### Search for the thickness of a film with (11-20) faces that gives AlTlAsP (P3m1) the wanted ionisation energy

The aim is to find the thickness of a film with (11-20) faces at which AlTlAsP (P3m1) has an ionisation energy of 4.89 eV (within 0.02 eV), using WC calculations carried out with PySCF 2.15.1. Structural relaxation had been carried out separately with r2SCAN, prior to the calculations reported here. Only the settings 6.2, 8.2, 10.3 and 12.3 Å were accessible in the calculations.

The search begins at 6.2 Å, where the result is 5.17 eV. Here the opening run sat at a limit of the range and came out too high. The search therefore turns to the remaining side, where 8.2 Å gives 5.10 eV.

Since the previous step helped but fell short, 10.3 Å is tried next and gives 4.89 eV. The result meets the target of 4.89 eV within the tolerance, which ends the search.